# Screening single layers for a target effective hole mass

The target was an effective hole mass of 3.66 mₑ, within 0.02 mₑ. The candidates were 11 single layers. I calculated one at a time, with LDA in SIESTA 5.4.2. From earlier calculations, the candidates have the following minimum direct gaps.

| candidate | minimum direct gap (eV) |
|---|---|
| SiS2 | 1.95 |
| Sn3PbO4 | 2.71 |
| GeTe | 0.83 |
| Hf3TeSeS4 | 1.16 |
| TiSn2S6 | 0.86 |
| GeSe | 0.97 |
| ZrBrN | 1.70 |
| GeSnBi4Te8 | 1.01 |
| ScNbBr2N2 | 0.70 |
| GeS | 1.26 |
| InSnBiTe4 | 0.63 |

The choice follows a trend seen for single layers: where the minimum direct gap is larger, the effective hole mass is mostly larger too. I started with TiSn2S6, which gave 0.28 mₑ. Too low. Next was SiS2, with a larger minimum direct gap of 1.95 eV. The result was 0.32 mₑ. The result was below the target. So I went to a larger minimum direct gap and chose Sn3PbO4 (2.71 eV). That gave 3.66 mₑ. That matches 3.66 mₑ within the tolerance. This is the one. It took three runs.